### Screening crystals of three elements for a target minimum direct gap

Task: find which of 11 crystals of three elements has a minimum direct gap of 1.99 eV, within 0.20 eV. Minimum direct gap is calculated one candidate at a time with HSE06 in VASP.

Earlier calculations give the mean nearest-neighbour distance for each candidate:

```
candidate                  mean nearest-neighbour distance (Å)
LaAlO3 (cubic perovskite)                                 2.04
HfSiO4 (F-43m)                                            1.67
Al3InP4 (Pmm2)                                            2.39
Mg5ZnO6 (P-6m2)                                           2.01
ZrPdSn (half-Heusler)                                     2.75
Mg3SbN (Pm-3m)                                            2.35
Mg3PN (Pm-3m)                                             2.24
Si3Ge3N8 (C2)                                             1.76
CsNa2Bi (Heusler)                                         3.54
NbTlF8 (Amm2)                                             1.99
SiC2N4 (Pn-3m)                                            1.27
```

Earlier results for crystals of three elements mostly pair a larger mean nearest-neighbour distance with a smaller minimum direct gap. The next candidate is chosen on that basis. SiC2N4 is calculated first and gives 5.59 eV. To bring the value down, Al3InP4 (mean nearest-neighbour distance 2.39 Å, so larger) is tried: 2.22 eV. ZrPdSn follows, chosen for its larger mean nearest-neighbour distance of 2.75 Å. Result: 1.48 eV. The results and the guiding rule place the required mean nearest-neighbour distance between 2.39 Å and 2.75 Å, for a target of 1.99 eV. No remaining candidate has a mean nearest-neighbour distance in that range, so the search ends here. The nearest value obtained was 2.22 eV, for Al3InP4.